Finding a crystal with a given transverse speed of sound among crystals of four elements

We searched 12 crystals of four elements for one with a transverse speed of sound of 2.20 km/s, within 0.10 km/s, computing the transverse speed of sound of each candidate in turn with SevenNet-l3i5 in SevenNet.

Earlier calculations give the mean nearest-neighbour distance of each candidate, listed below.

```
candidate    structure  mean nearest-neighbour distance (Å)
Cs2LiLuCl6        R-3m                                 2.81
Sr2TiPbO6        Fm-3m                                 2.17
BaSrTi2O6          R3m                                 2.06
Mn3CoNiPt         P4mm                                 2.54
GaHgSbS            R3m                                 2.50
BaTaNO2           P4mm                                 2.16
Ti2TaVC4          C2/m                                 2.14
Ni3CuAg2Sn2       Pmm2                                 2.65
La2TeSO2          C2/m                                 2.43
Hf2SiSnO8         Immm                                 1.92
TiTaNbC3          Imm2                                 2.21
HfCo2SiGe         Cmcm                                 2.36
```

In earlier results for crystals of four elements, the transverse speed of sound was mostly lower where the mean nearest-neighbour distance was larger. The search uses this as a guide.

We started with Cs2LiLuCl6, which gives 1.44 km/s. The result is under the target, so the next choice was Ni3CuAg2Sn2, with its smaller mean nearest-neighbour distance of 2.65 Å. It gives 1.72 km/s. Joining the last two results by a straight line suggests a mean nearest-neighbour distance of roughly 2.38 Å. The closest remaining candidate is HfCo2SiGe, at 2.36 Å, which yields 2.22 km/s. This lies within the tolerance around the target of 2.20 km/s, so this crystal is the one sought, found after three runs.